It is to be determined at which share of Si replaced by Ge the lattice parameter a of Si (Ia-3) is 6.92 Å, with a tolerance of 0.01 Å. PBEsol calculations in GPAW are used for this. Runs are possible at 0, 25, 62.5, 87.5 and 100 % and at no other settings.

A first run was made at 87.5 %, giving 6.90 Å. As the value is too low and the direction could not yet be judged, a second run was carried out at 62.5 %. A value of 6.82 Å was obtained. Since the last step moved away from the target, a run on the other side, at 100 %, was made and gave 6.95 Å. The search is concluded without a suitable setting being found. The target, 6.92 Å, falls between the results for 87.5 % and 100 %, but both lie outside the tolerance. The best result is 6.90 Å, obtained with 87.5 %, and the target would be reached at about 92 % by linear interpolation.